The aim is to find, among 11 crystals that contain oxygen, one with a refractive index of 2.107, give or take 0.020. Candidates are calculated one by one with r2SCAN+D3(BJ)-ATM in the unnamed code. Earlier calculations already give the minimum direct gap of each candidate:

| candidate | minimum direct gap (eV) |
|---|---|
| Sr2TaAlO6 (Fm-3m) | 4.194 |
| CdH2O2 (P-3m1) | 2.667 |
| K2TaNbO6 (Fm-3m) | 2.256 |
| Sr2HfSiO6 (Fm-3m) | 4.928 |
| MgGeO3 (R-3) | 5.056 |
| Hf2SiSnO8 (I-4m2) | 4.227 |
| CuScO2 (P6_3/mmc) | 2.574 |
| Zr2SiGeO8 (I-4m2) | 5.487 |
| Sr2ScNbO6 (Fm-3m) | 3.286 |
| Ti2SiGeO8 (I-4m2) | 3.153 |
| CdGeO3 (R-3) | 2.535 |

The choice is guided by a trend seen earlier for crystals that contain oxygen: those with a larger minimum direct gap tend to have a lower refractive index.

Candidate one is CuScO2, and it gives 2.349.

Above target. Next is Hf2SiSnO8, chosen for its larger minimum direct gap (4.227 eV), and it gives 2.001.

The result is below the target. Moving to a smaller minimum direct gap, we try Sr2ScNbO6 (3.286 eV), which gives 2.118.

This crystal fits the target, and the search ends here.